Target: a density of states near the Fermi level of 0.28 states/eV per atom, within 0.02 states/eV per atom, among 13 films that contain niobium. Candidates are run one by one with r2SCAN in the unnamed code. For each candidate, the mean nearest-neighbour distance from earlier calculations is as follows.

```json
[
  {"candidate": "Nb2Ni(100)", "crystal structure": "I4/mcm", "film": "6.2 Å", "mean nearest-neighbour distance (Å)": 2.513},
  {"candidate": "NbB(001)", "crystal structure": "Cmcm", "film": "9.5 Å", "mean nearest-neighbour distance (Å)": 2.070},
  {"candidate": "NbWCN(11-20)", "crystal structure": "P3m1", "film": "4.4 Å", "mean nearest-neighbour distance (Å)": 2.076},
  {"candidate": "NbSiC2(10-10)", "crystal structure": "P6_3mc", "film": "8.2 Å", "mean nearest-neighbour distance (Å)": 1.908},
  {"candidate": "NbS(10-10)", "crystal structure": "NiAs type", "film": "14.1 Å", "mean nearest-neighbour distance (Å)": 2.465},
  {"candidate": "NbC(001)", "crystal structure": "rock salt", "film": "9.0 Å", "mean nearest-neighbour distance (Å)": 2.138},
  {"candidate": "TaNb3V2C6(100)", "crystal structure": "C2/m", "film": "4.6 Å", "mean nearest-neighbour distance (Å)": 2.090},
  {"candidate": "Ta5Nb10C6N9(10-10)", "crystal structure": "–", "film": "7 Å, C at the surface", "mean nearest-neighbour distance (Å)": 2.147},
  {"candidate": "TiNbCN(11-20)", "crystal structure": "R3m", "film": "4.6 Å", "mean nearest-neighbour distance (Å)": 2.076},
  {"candidate": "NbSi2(100)", "crystal structure": "I4/mmm", "film": "8.2 Å", "mean nearest-neighbour distance (Å)": 2.575},
  {"candidate": "TaNbC(11-20)", "crystal structure": "P3m1", "film": "9.3 Å", "mean nearest-neighbour distance (Å)": 2.130},
  {"candidate": "TaNb2CN2(010)", "crystal structure": "Imm2", "film": "4.4 Å", "mean nearest-neighbour distance (Å)": 2.126},
  {"candidate": "NbSiAs(100)", "crystal structure": "P4/nmm", "film": "5.2 Å", "mean nearest-neighbour distance (Å)": 2.577}
]
```

Among films that contain niobium, a larger mean nearest-neighbour distance has mostly gone with a higher density of states near the Fermi level in earlier results, and the choice follows this. Calculated first, NbSi2(100) has a density of states near the Fermi level of 0.47 states/eV per atom. Above the target. A smaller mean nearest-neighbour distance is tried with NbS(10-10) (2.465 Å), which gives 0.61 states/eV per atom. NbS(10-10) goes the wrong way despite its mean nearest-neighbour distance. Other factors count too, and the search continues. A crystal with a smaller mean nearest-neighbour distance is required because the result lies above the target. Ta5Nb10C6N9(10-10), with a mean nearest-neighbour distance of 2.147 Å, is calculated next and gives 0.53 states/eV per atom. Too high. Next comes NbB(001), with a smaller mean nearest-neighbour distance of 2.070 Å, giving 0.27 states/eV per atom. That matches the target of 0.28 states/eV per atom, so this is the crystal sought. The search ends after four runs.